Screening crystals of space group Pc that contain nitrogen for a specified density

Of 9 crystals of space group Pc that contain nitrogen, which reaches a density of 5.65 g/cm³, within 0.20 g/cm³? Calculations with PET-OMat-S in UPET answer this, one candidate at a time.

Each candidate is listed with its known mean atomic mass:

| candidate | mean atomic mass (u) |
|---|---|
| ScIn3N4 | 55.7 |
| YGa3N4 | 44.3 |
| Zr2TaNbC2N2 | 63.5 |
| Ga3AlN4 | 36.5 |
| ZnCd2WN4 | 66.3 |
| MgZnSi2N4 | 25.2 |
| Mg2GeSnN4 | 37.0 |
| Ti3MoN2 | 44.6 |
| HfWN2O2 | 70.4 |

The choice is guided by earlier results for crystals of space group Pc that contain nitrogen: a higher mean atomic mass usually comes with a higher density. The first candidate is Zr2TaNbC2N2, with a density of 8.93 g/cm³. The value lies above the target, so Mg2GeSnN4 is chosen for its lower mean atomic mass, 37.0 u. It yields 4.65 g/cm³. Drawing a straight line through the two most recent results points to a mean atomic mass of roughly 43.2 u. Among the candidates left, YGa3N4 lies closest, at 44.3 u, and its calculation returned 5.59 g/cm³. That is close enough to the target, and this crystal is the one looked for.